For Pd (fcc), the share of Pd replaced by Pt is sought at which the longitudinal speed of sound equals 3.944 km/s within 0.020 km/s. All runs use PBE in VASP. The data cover the settings 0, 25, 50, 75 and 100 % and no others.

A first calculation at 25 % returns 4.303 km/s. This is too high. A single run does not show which way to go, so a second run is made at 50 %. It gives 4.206 km/s. A further step in the same direction, to 75 %, returns 4.085 km/s. The last step went the right way but not far enough, so the next run goes further, to 100 %. It gives 3.940 km/s. That result meets the target of 3.944 km/s within the tolerance, so no further runs are needed. By interpolation, the setting for exactly 3.944 km/s is about 99.3 %.